# Selecting from crystals with the rock-salt structure by volume per atom

The aim is to find, among 12 crystals with the rock-salt structure, one with a volume per atom of 17.93 Å³, within 1.00 Å³. Candidates are calculated one after another with PET-OMAD-S in UPET 0.3.1. The known mean atomic masses of the candidates are listed below.

| candidate | mean atomic mass (u) |
|---|---|
| SnC | 65.4 |
| ScSb | 83.4 |
| ZrSb | 106.5 |
| CdSb | 117.1 |
| TlI | 165.6 |
| ScP | 38.0 |
| CsI | 129.9 |
| NaI | 74.9 |
| ZnSe | 72.2 |
| MgO | 20.2 |
| HgTe | 164.1 |
| HfGe | 125.6 |

Previous results for crystals with the rock-salt structure suggest a link: a higher mean atomic mass mostly comes with a larger volume per atom. The choice of candidates follows this.

The first candidate is MgO. Its volume per atom comes out as 9.38 Å³. The result is below the target. A crystal with a higher mean atomic mass is next, ScP at 38.0 u, and it gives 18.05 Å³. That settles it: this is the crystal that was looked for.